The question is which of 11 crystals that contain sulfur has a minimum direct gap of 1.273 eV, within 0.070 eV. It is answered by calculating the minimum direct gap of the candidates one by one, with PBEsol in SIESTA. The formation energy of each candidate is known from earlier calculations and is listed in the following table.

| candidate | structure | formation energy (eV/atom) |
|---|---|---|
| Ag3PS4 | Pmn2_1 | -0.213 |
| Zn4Se3S | Pm | -0.667 |
| ScAgS2 | P3m1 | -1.369 |
| BaZrS3 | P3m1 | -1.806 |
| Mg2ZnSe2S | Cmc2_1 | -1.090 |
| K6ZnS4 | P6_3mc | -1.227 |
| Cd5SeS4 | I-4m2 | -0.637 |
| BeGaAgS3 | P-1 | -0.585 |
| NbAgS3 | R3c | -0.593 |
| Zn4CdSe4S | Imm2 | -0.617 |
| Cd4Te2SeS | Cm | -0.433 |

The choice of candidates can be guided by earlier results for crystals that contain sulfur. In those, the minimum direct gap was mostly smaller when the formation energy was higher.

1. The calculation is first made for BeGaAgS3, giving 2.108 eV.
2. The value is too high. The next candidate is therefore Ag3PS4, whose formation energy of -0.213 eV/atom is higher, and 1.295 eV is found for it.

This result lies within the tolerance, and the search among the crystals is stopped here after two runs.